# Finding a target formation energy among crystals that contain gallium

This entry searches 10 crystals that contain gallium for a formation energy of -2.67 eV/atom, within 0.07 eV/atom. Each candidate is calculated in turn with PBEsol in VASP.

For each candidate, the volume per atom is known from earlier calculations. The values follow.

| candidate | structure | volume per atom (Å³) |
|---|---|---|
| MgScGaC2 | P-4m2 | 14.367 |
| GaIn4As5 | Imm2 | 27.080 |
| Ga2InAs3 | Imm2 | 24.411 |
| YSc3Ga3In2P9 | P31m | 18.670 |
| GaAs | zinc blende | 22.677 |
| GaIn4Sb3P2 | Imm2 | 29.287 |
| Ga3AlN4 | P3m1 | 11.139 |
| GaAgSn2O6 | R3 | 11.839 |
| ScGaO3 | R3 | 11.057 |
| Zn3GaN | Pm-3m | 14.087 |

Within crystals that contain gallium, the formation energy is mostly higher where the volume per atom is larger. Earlier results show this trend. It guides which candidate comes next. The first run is for Ga3AlN4. Its formation energy is -0.85 eV/atom. This is too high. A crystal with a smaller volume per atom is next: ScGaO3, with 11.057 Å³. It gives -2.70 eV/atom. The search ends with this crystal, after two runs. Its result is within the tolerance.